Selecting a crystal from sheets that contain chlorine by its maximum atomic spin moment

Among 11 sheets that contain chlorine, we seek one whose maximum atomic spin moment equals 1.590 μB within 0.100 μB, evaluating the candidates one after another with rVV10 in the unnamed code. For each candidate, the mean nearest-neighbour distance has already been calculated, and these values are collected in the following table.

```
candidate             form  mean nearest-neighbour distance (Å)
CrClO             3 layers                                2.111
MnZnCl4       single layer                                2.514
Cr3InCl4O4    single layer                                2.150
MnCrAl2Cl4O4  single layer                                2.050
MnCl3         single layer                                2.280
NiIClO8       single layer                                1.679
TiGaCl6           2 layers                                2.419
FeClO             2 layers                                2.062
CoCl2             4 layers                                2.455
MnFeCl4           2 layers                                2.509
FeCl3             2 layers                                2.409
```

Among sheets that contain chlorine, a larger mean nearest-neighbour distance has mostly gone with a larger maximum atomic spin moment in earlier results, which helped direct the search.

Starting with MnCrAl2Cl4O4, the calculated maximum atomic spin moment is 3.234 μB. With the result too high, the search moves to NiIClO8, whose mean nearest-neighbour distance of 1.679 Å is smaller, and obtains 1.523 μB. Since this result lies within the tolerance, the crystal is the one sought, and no further candidates were needed.